The aim is a minimum direct gap of 3.2 eV, within 0.1 eV, among 13 crystals of space group Cm. Each candidate gets its own RPBE calculation in GPAW 26.7.0. Relaxation of the structures was done separately, with PBEsol, ahead of these runs.

For guidance, the table gives the known mean atomic mass of every candidate.

| candidate | mean atomic mass (u) |
|---|---|
| Al6Sb3As2P | 59 |
| Mg3Zn3Se2S4 | 46 |
| Mg3Cd3Se2S4 | 58 |
| AlGaO3 | 29 |
| In2GeSnO7 | 48 |
| Si7Ge5 | 47 |
| BiSb3Te4Se2 | 124 |
| Mg3Hg3Se2S4 | 80 |
| TaNbO5 | 51 |
| In2SiGeO7 | 40 |
| SiGeN2O | 29 |
| GaInN2 | 53 |
| ScAlGa2O6 | 31 |

Earlier results for crystals of space group Cm show that those with a higher mean atomic mass mostly have a smaller minimum direct gap. This guides the choice among the candidates.

First candidate: In2GeSnO7, with a minimum direct gap of 2.0 eV. Too low. Next is AlGaO3, which has a lower mean atomic mass (29 u), giving 3.5 eV. A linear estimate from the last two results places the target near a mean atomic mass of 33 u. The closest remaining candidate is ScAlGa2O6 (31 u), which gives 3.2 eV. That matches the target within tolerance, and the search ends with this crystal.